Which biaxial strain in the (001) plane gives ZnTe (zinc blende) a mean nearest-neighbour distance of 2.636 Å, within 0.001 Å? Runs with PBEsol in VASP are carried out until this is settled. Only the settings 0, +1, +2 and +3 % can be used in the calculations.

The run at +2 % serves as a starting point and gives 2.643 Å.
Because the current value is too high and stretching a crystal usually moves its atoms apart, the setting is moved accordingly. The run at +1 % gives 2.636 Å.
Since this is within the tolerance, the search is complete.